The aim is to identify, among 12 crystals of two elements, a crystal with a minimum direct gap of 2.335 eV within 0.200 eV, calculating the minimum direct gap of one candidate after another with HSE06@PBE in GPAW. The crystal structures used here had been relaxed beforehand with PBE. For each candidate, the table gives the mean atomic mass, which is known in advance.

```
candidate	structure	mean atomic mass (u)
Si9Pb	I-4	46.00
Li2O	antifluorite	9.96
ZnSe	zinc blende	72.18
Na2Se	antifluorite	41.65
Ta2O5	I4/mmm	63.13
Si2Sn	Imm2	58.29
MgF2	Imma	20.77
Si3Ge13	Cm	64.28
Si3Sn	P3	50.74
SiC3	R3m	16.03
ZnO	P6_3mc	40.69
CaS	rock salt	36.07
```

Earlier results for crystals of two elements point to a tendency for the minimum direct gap to be smaller when the mean atomic mass is higher, and the search makes use of this.

First to be calculated is CaS, which comes out at 4.491 eV. As the result is too high, the search moves to a higher mean atomic mass and takes Si3Sn (50.74 u), which comes out at 0.929 eV. A linear estimate through the previous two points places the target at a mean atomic mass near 44.95 u. Of the untried candidates, Si9Pb with 46.00 u lies closest and comes out at 1.587 eV. By a linear estimate from the last two results, the target corresponds to a mean atomic mass near 40.61 u. The closest remaining candidate is ZnO (40.69 u), which yields 2.361 eV. The calculation for ZnO gives 2.361 eV, close enough to 2.335 eV. In all, four runs were needed.